### Target density among crystals of four elements

Target: a density of 10.2 g/cm³, within 0.2 g/cm³, among 13 crystals of four elements. Each candidate is calculated in turn with r2SCAN in VASP. For all candidates, the mean atomic mass is known beforehand:

| candidate | structure | mean atomic mass (u) |
|---|---|---|
| NaLaHf2O6 | Fm-3m | 61.5 |
| YSc2AlO6 | R32 | 30.2 |
| MgZn2CdO4 | P4mm | 41.4 |
| TaNb3C2N2 | Pm | 64.0 |
| Zr2AlRh4Bi | R-3m | 103.8 |
| BaSnSO6 | F-43m | 42.7 |
| Cu2HgGeTe4 | Ama2 | 113.8 |
| Hf2TiSiO8 | Cmm2 | 46.7 |
| ScCuSn2O6 | Amm2 | 44.2 |
| Ca2H3NO6 | P-62m | 16.1 |
| Hf2SiSnO8 | Pmmm | 52.6 |
| MgCdPb2O4 | P4mm | 76.9 |
| CaHfAl2O6 | I-42m | 36.9 |

Among crystals of four elements, a higher mean atomic mass has mostly gone with a higher density in earlier results. The search uses this as a guide.

1. First, BaSnSO6 is calculated: 5.8 g/cm³.
2. The value is below the target. A candidate with a higher mean atomic mass, Zr2AlRh4Bi at 103.8 u, gives 10.1 g/cm³.

The result meets the target of 10.2 g/cm³ within tolerance, and the search ends with this crystal after two runs.